This brief searches 13 films that contain gallium for one whose ionisation energy is 5.8 eV, to within 0.1 eV. Each candidate is calculated in turn with PBE, using CP2K 2026.2. All geometries had been relaxed with PBEsol prior to the calculations reported here.

For each candidate, the band gap is already available from earlier calculations.

| candidate | crystal structure | film | band gap (eV) |
|---|---|---|---|
| Sr3GaN3(0001) | P6_3/m | 5.4 Å | 0.9 |
| Al2Ga3P4N(11-20) | R3m | 7.5 Å | 1.5 |
| Al3Ga2As3P2(11-20) | R3m | 7.9 Å | 1.1 |
| GaInO3(0001) | R-3 | 9.4 Å | 1.9 |
| GaInN2(010) | Pmc2_1 | 5.8 Å | 1.0 |
| Ga5SbAs2P2(100) | Imm2 | 4.0 Å | 0.9 |
| Sc2AlGaN4(110) | P4/mmm | 10.8 Å | 0.4 |
| Ga3As2P(100) | Imm2 | 7.9 Å | 1.1 |
| GaAgTe2(110) | I-42d | 4.4 Å | 1.8 |
| MgScGaO4(11-20) | R3m | 8.2 Å | 3.0 |
| Sc2AlGa3N6(10-10) | P31m | 14.8 Å | 2.1 |
| AlGaInN3(010) | Cm | 4.9 Å | 0.8 |
| Al2GaAs3(11-20) | P3m1 | 8.0 Å | 1.1 |

Within films that contain gallium, those with a larger band gap have mostly shown a higher ionisation energy in earlier results, and this guides the search.

1. The search begins with AlGaInN3(010). Its ionisation energy is 5.2 eV.
2. The result lies below the target. The next candidate therefore has a larger band gap: Al3Ga2As3P2(11-20), at 1.1 eV, which gives 5.4 eV.
3. A linear estimate based on the last two results points to a band gap of about 1.7 eV, and GaAgTe2(110), the nearest remaining candidate at 1.8 eV, yields 5.2 eV.
4. The result for GaAgTe2(110) moved away from the target, against the rule of thumb, so the band gap does not account for everything. The search goes on. Since the value is too low, we turn to Sc2AlGa3N6(10-10), with a larger band gap of 2.1 eV. The result is 4.2 eV.
5. For Sc2AlGa3N6(10-10), the result moved away from the target. This shows that the band gap is not the whole story. The search goes on from here. Since the value is too low, we turn to MgScGaO4(11-20), with a larger band gap of 3.0 eV. The result is 5.7 eV.

This crystal meets the target within the tolerance, which ends the search after five runs.